The task: find which of 11 sheets that contain chlorine reaches an ionisation energy of 7.62 eV, within 0.09 eV, calculating one candidate at a time with PBE in CP2K 2026.2. For each candidate, the band gap is known from earlier calculations:

```
candidate  band gap (eV)
ZrSnN2Cl2           1.22
YClO                5.04
AsTeCl              1.62
CdGeCl6             2.41
CdSiCl6             3.66
LuYCl6              5.09
CdCl2               3.92
BiTeCl              1.74
CdSnCl6             2.71
CaHCl               4.13
Zr3Cl2F4            1.32
```

For sheets that contain chlorine, earlier results link a larger band gap to a higher ionisation energy in most cases, which guides the choice of candidate.

The first result, for LuYCl6, is 8.37 eV. The value is too high, so CaHCl is tried next for its smaller band gap of 4.13 eV. It gives 6.82 eV. The last two results, joined by a straight line, suggest a band gap of about 4.63 eV. Among the rest, YClO (5.04 eV) is nearest. It gives 7.59 eV. The search therefore ends here with the crystal sought.